At which thickness of a film with (100) faces does the band gap of CaH2 (Pnma) come to 3.62 eV, to within 0.01 eV? We answer this question with r2SCAN+D4 calculations in the unnamed plane-wave code. The search is restricted to the settings at which runs can be performed, namely 5.9, 8.9, 11.8 and 14.8 Å.

The calculation at 8.9 Å, our starting point, gives 3.69 eV. The result lies above the target. To learn in which direction to move, we make a second run at 11.8 Å and obtain 3.64 eV.

The change was in the right sense but too small. The next run is therefore made further on, at 14.8 Å, and gives 3.62 eV. This lies within the tolerance of the target, and the search ends here after three runs.